Density of Nb3Sb (Pm-3n) as a function of share of Nb replaced by Ta

The aim is to find the share of Nb replaced by Ta at which Nb3Sb (Pm-3n) has a density of 13.9 g/cm³ to within 0.3 g/cm³. Each run is a MACE-MPA-0 calculation in MACE. Calculations are available only at 0, 33.3, 66.7, 83.3 and 100 %.

The first run, at 100 %, gives 14.9 g/cm³.

Since the first run, at the extreme setting, came out too high, the search can only move in one direction. 83.3 % comes next and gives 13.9 g/cm³.

This is within the tolerance, so the search ends after two runs.